The aim is to find, among 14 crystals of two elements, a crystal whose Debye temperature is 440.6 K within 10.0 K. Each candidate is calculated in turn with SevenNet-l3i5 in SevenNet. The candidates and their known mean atomic masses are listed below.

| candidate | mean atomic mass (u) |
|---|---|
| Ag2Au7 (P-31m) | 177 |
| Ti2Al3 (R-3m) | 35 |
| Co6Cu (R-3m) | 60 |
| CuRu3 (P4/mmm) | 92 |
| BaAl2 (cubic Laves) | 64 |
| MnSi (CsCl type) | 42 |
| Co3Cu2 (C2/m) | 61 |
| InAs (rock salt) | 95 |
| NiF2 (P4_2/mnm) | 32 |
| PdP2 (C2/c) | 56 |
| CrNi4 (I4/m) | 57 |
| FePd3 (Cu3Au type) | 94 |
| CuBr (wurtzite) | 72 |
| Si3Ge (P-4m2) | 39 |

Earlier results for crystals of two elements show that those with a higher mean atomic mass mostly have a lower Debye temperature. This guides the choice among the candidates.

The first calculation, for Ag2Au7, gives 120.6 K. The value lies below the target. The next choice is CuRu3, with a lower mean atomic mass of 92 u. It gives 396.1 K. The last two results, joined by a straight line, point to a mean atomic mass of about 78 u. CuBr is nearest among those left (72 u) and gives 162.6 K. The result for CuBr moved away from the target, against the rule of thumb. The mean atomic mass is therefore not all that counts. Since the value is too low, NiF2 is taken next for its lower mean atomic mass of 32 u. The result is 434.8 K. This value is within the tolerance. The search ends with this crystal, after four runs.